## Finding the strain along [110] under uniaxial stress that gives BaSrHf2O6 (P4/mmm) a chosen minimum direct gap

The aim is to find the strain along [110] under uniaxial stress at which BaSrHf2O6 (P4/mmm) has a minimum direct gap of 3.637 eV, within 0.007 eV. Each run is an LDA calculation in VASP 6.6.1. The available settings are -1.5, -1, -0.5 and 0 %, and no others can be run.

Starting at 0 %, the calculation gives 3.782 eV. The first run used a setting at one end of the range, and its result was too high. Only settings on one side of it remain. The next run uses −1 % and gives 3.684 eV. A straight line through the last two points crosses the target at about −1.48 %. Of the available settings, −1.5 % is nearest. It gives 3.633 eV. This is within the tolerance. The search is complete.